A search through sheets that contain sulfur for a given ionisation energy

We search 8 sheets that contain sulfur for an ionisation energy of 5.3 eV, within 0.1 eV. Each candidate needs its own calculation. These use PBE in CP2K 2026.2. Before these calculations, all structures were relaxed with r2SCAN+D3(BJ). For each candidate, the band gap is already known from previous calculations. The table collects them.

| candidate | form | band gap (eV) |
|---|---|---|
| HfSn3S8 | 2 layers | 0.8 |
| HfSeS | single layer | 0.9 |
| WMoSe2S2 | single layer | 1.6 |
| HfTiS4 | single layer | 0.6 |
| Hf2TiS6 | 2 layers | 0.6 |
| WMoS4 | single layer | 1.7 |
| Hf3Se5S | 2 layers | 0.8 |
| W2MoS6 | 2 layers | 1.2 |

Earlier data on sheets that contain sulfur help here. In these, the ionisation energy is mostly lower where the band gap is larger. This tells us which candidate to try.

1. We begin with Hf3Se5S, which gives 5.8 eV.
2. We are above the target. Next is W2MoS6, with a larger band gap of 1.2 eV. Its result is 5.3 eV.

This crystal meets the tolerance. The search ends after two runs.